### Finding the biaxial strain in the plane normal to [001] that gives HgI2 (2H-MoS2 type) a wanted shortest interatomic distance

We want the shortest interatomic distance of HgI2 (2H-MoS2 type) to come to 3.064 Å, within 0.002 Å, by changing the biaxial strain in the plane normal to [001]. Calculations with PBE+D3(BJ) in the unnamed plane-wave code show when it does. The choice is limited to -1.14, -0.82, 0, +3.37 and +3.47 %, the only settings at which runs can be made.

Start with 0 %: the result is 3.073 Å. So far the result is too high. We know that stretching a crystal usually moves its atoms apart, so we move to -1.14 % and get 3.059 Å. From the last two runs, a linear estimate puts the target at about -0.73 %. At -0.82 %, the nearest available setting, the result is 3.063 Å. This meets the target within the tolerance, and the search ends.